I am looking for the biaxial strain in its plane at which the mean nearest-neighbour distance of BiSbTeSe2 (single layer) comes to 2.8878 Å (within 0.0020 Å), using r2SCAN in VASP. I have set up calculations at -2, -1, 0, +1 and +2 % only. Settings between these values are not possible.

My first calculation was at 0 %. The result is 2.9061 Å.

The value so far was too high. Since stretching a crystal usually moves its atoms apart, I moved to -1 %, on the side this points to, and obtained 2.8970 Å.

The linear estimate from the last two runs is about -2.0 %. At -2 %, the nearest setting I can use, the result is 2.8879 Å.

This meets the target within the tolerance, so I concluded the search after three runs.